Among 9 crystals of space group Fm-3m, we searched for one with a transverse speed of sound of 1.2 km/s, within 0.1 km/s, calculating the transverse speed of sound with SevenNet-l3i5 in SevenNet for one candidate at a time.

Earlier calculations had provided the mean nearest-neighbour distance for every candidate, as summarised in the following table.

\begin{tabular}{lr}
\hline
candidate & mean nearest-neighbour distance (Å) \\
\hline
Cs2WCl6 & 2.7008 \\
K2WCl6 & 2.6522 \\
MnFeCo6 & 2.4951 \\
Ba2ScZrO6 & 2.2918 \\
Cs2ReCl6 & 2.6908 \\
Ba2ScHfO6 & 2.2700 \\
CaSn2PbO6 & 2.2178 \\
SrCaSn2O6 & 2.2137 \\
Ba2ScTiO6 & 2.1917 \\
\hline
\end{tabular}

Previous results on crystals of space group Fm-3m showed the mean nearest-neighbour distance and the transverse speed of sound mostly moving in opposite directions, those with a larger mean nearest-neighbour distance having a lower transverse speed of sound. This guided the search.

The search started with CaSn2PbO6 and obtained 3.4 km/s. The result exceeded the target, so a candidate with a larger mean nearest-neighbour distance was calculated next. For Cs2ReCl6, with 2.6908 Å, the result was 0.9 km/s. The last two results, joined by a straight line, pointed to a mean nearest-neighbour distance of about 2.6340 Å. Among those left, K2WCl6 was closest at 2.6522 Å, and it gave 1.1 km/s. This crystal was accordingly the one sought, and no further candidates were examined after three runs.